Effective electron mass among crystals that contain calcium

Goal: among 10 crystals that contain calcium, find one with an effective electron mass of 0.439 mₑ, within 0.030 mₑ. Effective electron mass is calculated one candidate at a time with PBEsol in VASP 6.6.1. Before this step, each structure was relaxed with PBE.

Minimum direct gap of the candidates, from earlier calculations:

| candidate | structure | minimum direct gap (eV) |
|---|---|---|
| Ca3Br4F2 | I4/mmm | 4.1 |
| NaCa2Nb3O10 | P4/mmm | 2.0 |
| CsCa2Nb3O10 | P4/mmm | 2.0 |
| Ba2CaTi3O9 | Amm2 | 2.7 |
| Ba7CaSn8O24 | Pm-3m | 0.4 |
| BaCaZr2O6 | I-42m | 3.6 |
| CaHfO2F2 | R3m | 4.5 |
| BaCaCl2F2 | R-3m | 3.2 |
| SrCaTiSnO6 | I-4 | 2.9 |
| CaSnO3 | cubic perovskite | 2.3 |

The choice follows a trend seen before in crystals that contain calcium. A larger minimum direct gap there mostly means a larger effective electron mass.

Ca3Br4F2 is run first and gives 0.555 mₑ. This is too high, so a crystal with a smaller minimum direct gap comes next: BaCaCl2F2, whose minimum direct gap is 3.2 eV. It gives 0.996 mₑ. BaCaCl2F2 breaks the rule of thumb. Other factors besides minimum direct gap matter here. Result too high. Next candidate NaCa2Nb3O10, minimum direct gap 2.0 eV, smaller than before. Result 0.445 mₑ. This crystal is the one the search was looking for.